Crystals of four elements screened for a given longitudinal speed of sound

This page records a search among 10 crystals of four elements for a longitudinal speed of sound of 7.1 km/s, within 0.1 km/s. Each candidate is calculated in turn with MACE-MPA-0 in MACE 0.3.16.

The table below gives the known mean atomic mass of every candidate.

```
candidate   structure  mean atomic mass (u)
In3BiAsP           Pm                 109.9
CoNiPtSi6        P3m1                  53.5
LiAgIr2O6          R3                  59.5
Ni2PtRuGe4         Pm                  88.0
PtIr7SiGe7         Cm                 129.8
NiPd2PtGe2      P-4m2                 102.0
Ba2LaNbO6       Fm-3m                  60.2
FeCoNi2B2        Fmm2                  42.3
Nb8FeCoSi2       P422                  76.2
SrZrSeO2       P4/mmm                  58.0
```

The candidates were chosen with the help of a trend seen in earlier results for crystals of four elements: where the mean atomic mass is higher, the longitudinal speed of sound is mostly lower.

Nb8FeCoSi2 is calculated first, and its longitudinal speed of sound comes out as 6.4 km/s. The result is below the target. SrZrSeO2, whose mean atomic mass is lower (58.0 u), is calculated next, and 5.8 km/s is obtained. With SrZrSeO2, the result moved away from the target instead of toward it. The mean atomic mass is evidently not all that counts, and further candidates are tried. With the result below the target, FeCoNi2B2 is calculated next, as its mean atomic mass of 42.3 u is lower. This yields 7.1 km/s. With this, the sought crystal is found, and no further candidates were calculated.